We search 9 crystals of space group R-3m for one with a cohesive energy of 2.706 eV/atom to within 0.050 eV/atom. Candidates are calculated one after another using AFQMC in the unnamed code with VASP 6.6.1. All structures used here were relaxed beforehand with r2SCAN.

The table below lists the known mean atomic mass of every candidate.

```
candidate  mean atomic mass (u)
AlCuS2                       39
LiAlO2                       16
AlCuO2                       31
CdCN2                        38
AlAgO2                       42
MgCN2                        16
ZnCN2                        26
Ag3P                         89
GaAgO2                       52
```

Earlier results for crystals of space group R-3m show that those with a higher mean atomic mass mostly have a lower cohesive energy. This tendency guides the choice among the candidates.

Starting with AlCuO2, we obtain a cohesive energy of 5.529 eV/atom.

This is too high, so a crystal with a higher mean atomic mass comes next: Ag3P, whose mean atomic mass is 89 u. It gives 2.694 eV/atom.

For Ag3P we obtain 2.694 eV/atom, which meets the target after two runs.